# Searching crystals that contain germanium for a target mean nearest-neighbour distance

We seek a crystal among 14 crystals that contain germanium with a mean nearest-neighbour distance of 2.53 Å, within 0.03 Å. The mean nearest-neighbour distance is computed for one candidate at a time. The calculations use PBEsol in GPAW. The table below lists the known mean atomic mass of each candidate.

| candidate | structure | mean atomic mass (u) |
|---|---|---|
| ZrNiGe2 | Pmn2_1 | 74 |
| Ge3PbSe4 | Cm | 93 |
| Si3Ge5Pb3C | P3m1 | 90 |
| Si4Ge3Sn | Pmm2 | 56 |
| ZnCu2GeS4 | I-4 | 49 |
| Si8GeSn2C | Cm | 46 |
| MnCd2Re5Ge4 | Cmmm | 125 |
| Ge5Sn | I-4m2 | 80 |
| Rb2GeSnIBr5 | Pmmm | 89 |
| Ge2Sn | Cm | 88 |
| Ge2SnTe3 | Immm | 108 |
| CoNi2Si2Ge | Pm | 51 |
| In2CdGeBi4 | I-42m | 156 |
| Cs2GeSe3 | C2/m | 96 |

For crystals that contain germanium, mean atomic masses and mean nearest-neighbour distances mostly rise together in earlier results. So a higher mean atomic mass points to a larger mean nearest-neighbour distance. The choice follows this rule. MnCd2Re5Ge4 is calculated first. Its mean nearest-neighbour distance is 2.59 Å. The result lies above the target. So we move to a lower mean atomic mass. Ge2SnTe3, with 108 u, gives 2.96 Å. Ge2SnTe3 breaks the rule of thumb. Its result moved away from the target. The mean atomic mass does not settle the matter alone. We keep searching. To bring the value down, the search moved to a lower mean atomic mass: Si4Ge3Sn, with 56 u, gave 2.43 Å. Draw a straight line through the last two points. It meets the target near a mean atomic mass of 66 u. ZrNiGe2 is closest, at 74 u, and yields 2.48 Å. A linear estimate asks for a mean atomic mass of about 92 u. Of the remaining crystals, Ge3PbSe4 is nearest, with 93 u. This gives 2.69 Å. The linear estimate from the last two results is a mean atomic mass of about 79 u. The closest remaining candidate is Ge5Sn, with 80 u. Its result is 2.51 Å. The result meets 2.53 Å. So this crystal is the answer.